The task is to find the biaxial strain in its plane that brings the effective hole mass of ZnHgBr4 (single layer) to 0.95 mₑ. A deviation of up to 0.01 mₑ is accepted. We use PBEsol in GPAW. We can compute results at 0, +1.2, +2.4 and +3.6 %, and at no other setting.

The first run, at 0 %, gives 0.74 mₑ. The search started from an extreme setting. That run gave a value that was too low. All remaining settings therefore lie on one side. The next choice was +1.2 %, which gave 0.79 mₑ. The step helped but was too small. Going on to +2.4 % gives 0.86 mₑ. The last two runs define a straight line. It meets the target near +3.9 %. The nearest setting we can use is +3.6 %, which gives 0.95 mₑ. This matches the target within the tolerance, so the search ends after four runs.